The target was a work function of 5.024 eV for VClO (single layer), within 0.020 eV, reached by varying the biaxial strain in its plane. The calculations used PBEsol in VASP 6.6.1. Runs were possible only at -2.4, -1.2, 0, +1.2 and +2.4 %.

A first calculation at 0 % returned 5.205 eV. One run above the target left the direction open, so the next was made at +1.2 %. It gave 5.290 eV. The last two results, joined by a straight line, pointed to about −2.6 %. The nearest setting was −2.4 %, which gave 5.036 eV. This was close enough to 5.024 eV to end the search. In total it took three runs.